Screening crystals of space group Fm-3m by effective electron mass

Which of 9 crystals of space group Fm-3m has an effective electron mass of 1.355 mₑ, within 0.050 mₑ? We calculate the effective electron mass for one candidate at a time, with AM05 in VASP 6.6.1. The table below shows the band gap for each candidate, taken from earlier calculations.

```
candidate,band gap (eV)
ZnWPb2O6,2.482
Sr2ZnWO6,2.739
HfTiGe2O6,1.725
Ba2ZnWO6,2.869
Mg2HfTiO6,1.268
ScPb2BiO6,1.941
ScPb2SbO6,2.728
TaAlGe2O6,2.029
ScTaGe2O6,1.648
```

Among crystals of space group Fm-3m, a larger band gap mostly goes with a larger effective electron mass, as earlier results show. This guides our next pick.

1. Candidate one is Mg2HfTiO6. The calculation gives 0.285 mₑ.
2. We need a higher value, so we move to a larger band gap. ZnWPb2O6 has 2.482 eV and gives 1.324 mₑ.

This crystal meets the target. No further calculation is needed.